Of 9 crystals that contain silicon, one is sought whose band gap comes to 7.30 eV, within 0.20 eV. Each candidate is calculated in turn with PBE0 in VASP 6.6.1. Before these calculations, the structures had been relaxed with LDA. The mean atomic mass of each candidate is already known:

```
candidate     structure  mean atomic mass (u)
Si11C                R3                 26.75
Zn2SiGeP4           I-4                 44.42
Si2Sn              P3m1                 58.29
Si14GeSn          P-42m                 36.53
LaYSi2O7             C2                 36.00
ZrSi2O6            C222                 27.04
LaY2ScSi4O14         C2                 31.73
ZnSiP2            I-42d                 38.85
Si2GeSn            Pmm2                 61.88
```

Among crystals that contain silicon, a higher mean atomic mass has mostly gone with a smaller band gap in earlier results, and the search uses this as a guide. The first candidate is Si2GeSn, with a band gap of 1.31 eV. To raise the result, a crystal with a lower mean atomic mass is taken: LaYSi2O7 (36.00 u). Its result is 7.36 eV. This crystal meets the target of 7.30 eV within the tolerance and is the one that was looked for.